Goal: among 15 crystals that contain erbium, one with a mean nearest-neighbour distance of 2.5332 Å, within 0.0600 Å. The mean nearest-neighbour distance is calculated per candidate with PBEsol in VASP.

The mean atomic mass needs no new calculation. Its values for all candidates are:

```
candidate	structure	mean atomic mass (u)
KErZnH6	P3m1	31
ErScC4	Pmmm	43
ErNiBi	half-Heusler	145
ErYGaCd	F-43m	110
ErGa3	Cu3Au type	94
ErAlP2O8	I-4m2	32
ErYAg6	R-3m	113
ErTl3	Cu3Au type	195
ErCoAgB2	I-4m2	71
ErNi2B2C	I4/mmm	53
ErH2	fluorite	56
ErYNi2Sb2	P-4m2	103
ErTlSe2	R-3m	132
ErNi4Ag	F-43m	85
ErMg	CsCl type	96
```

The search is guided by earlier results for crystals that contain erbium: where the mean atomic mass is higher, the mean nearest-neighbour distance is mostly larger too.

We start with ErTlSe2 and obtain a mean nearest-neighbour distance of 2.9340 Å. The result exceeds the target. We pick a crystal with a lower mean atomic mass, ErYNi2Sb2 at 103 u, and obtain 2.7130 Å. The last two results, joined by a straight line, point to a mean atomic mass near 79 u. Running ErNi4Ag, whose mean atomic mass of 85 u is the nearest among those left, gives 2.5562 Å. This crystal meets the target of 2.5332 Å, and the search stops here.